# Dependence of the phonon-limited electron mobility at 300 K in the strained plane of Zr2SN2 (P-3m1) on the biaxial strain in the (0001) plane

This section determines the biaxial strain in the (0001) plane that brings the phonon-limited electron mobility at 300 K in the strained plane of Zr2SN2 (P-3m1) to 213.7 cm²/(V s), to within 3.0 cm²/(V s), using PBEsol as implemented in Quantum ESPRESSO 7.5. For the mobility, the bands were fitted to HSE06 in VASP, and the electron–phonon couplings come from a GGA in Quantum ESPRESSO. Calculations are available only at the settings -1, 0, +1 and +2 %.

The initial run is made at 0 % and gives 245.8 cm²/(V s).

Since the result is too high and its dependence on the setting is not yet known, a second calculation is made at +2 %, giving 212.5 cm²/(V s). This meets the target of 213.7 cm²/(V s) within the tolerance, and the search concludes after two runs.